**Locating a crystal with a given maximum zone-centre phonon frequency without LO shift among crystals that contain gallium**

Among 13 crystals that contain gallium, which one has a maximum zone-centre phonon frequency without LO shift of 349.8 cm⁻¹, to within 20.0 cm⁻¹? Each candidate is calculated in turn with MACE-MPA-0, using MACE 0.3.16.

Earlier calculations have already provided the volume per atom for all the candidates, which are listed here.

| candidate | volume per atom (Å³) |
|---|---|
| GaNi4CuSe8 (F-43m) | 19.210 |
| Ga3SbPN (Cm) | 19.674 |
| ScAl2GaO6 (R3) | 9.795 |
| GaInTeSe (Fmmm) | 29.565 |
| BaSrGa4 (Pmmm) | 27.710 |
| GaInBi2O6 (R3) | 14.250 |
| Al5Ga5P2C6 (P3m1) | 13.712 |
| Ga3In2As3P2 (Cm) | 24.805 |
| Ga2InAsP2 (P3m1) | 23.775 |
| ZnGa2GeO6 (P-6m2) | 11.360 |
| Al2GaInS6 (P-6m2) | 20.952 |
| GaIn4P5 (R3m) | 25.610 |
| Ga2Cu3Ag3 (P-6m2) | 15.252 |

To guide the choice, we rely on earlier results for crystals that contain gallium: where the volume per atom is larger, the maximum zone-centre phonon frequency without LO shift is mostly lower.

We start with ScAl2GaO6. Its maximum zone-centre phonon frequency without LO shift is calculated to be 684.0 cm⁻¹. To bring the value down, we pick a crystal with a larger volume per atom: Al2GaInS6, at 20.952 Å³. This gives 459.2 cm⁻¹. The last two results, joined by a straight line, point to a volume per atom near 26.382 Å³. We therefore try GaIn4P5 (25.610 Å³), the nearest remaining candidate, and obtain 336.7 cm⁻¹. That is within the tolerance, so the search ends here after three runs.